The aim is to find, among 11 crystals of space group R-3m, one with a density of states near the Fermi level of 0.807 states/eV per atom, to within 0.040 states/eV per atom. The density of states near the Fermi level is calculated with HSE06 in the unnamed code, one candidate at a time. Structures come from an earlier relaxation with r2SCAN. The table gives the known mean atomic mass for every candidate.

| candidate | mean atomic mass (u) |
|---|---|
| Sb3Te2 | 124.1 |
| Ru | 101.1 |
| LuZrN2 | 73.6 |
| Sc2GeS | 48.7 |
| ScNbC2 | 40.5 |
| Pd | 106.4 |
| Sc2AsSe | 61.0 |
| Pt3Ru2 | 157.5 |
| Sc2GeTe | 72.5 |
| PtIr | 193.7 |
| Pd4Mo | 104.3 |

The choice is guided by earlier results for crystals of space group R-3m: where the mean atomic mass is higher, the density of states near the Fermi level is mostly higher too. First comes Sc2AsSe. Its density of states near the Fermi level is 0.337 states/eV per atom. The result falls short, so a higher mean atomic mass is tried: Pd, at 106.4 u, gives 1.710 states/eV per atom. A linear estimate from the last two results places the target near a mean atomic mass of 76.5 u. The closest remaining candidate is LuZrN2, at 73.6 u, which gives 0.207 states/eV per atom. Too low, so the search moves to a higher mean atomic mass and takes Pd4Mo, with 104.3 u. The result is 0.825 states/eV per atom. This crystal is the one sought, and the search ends.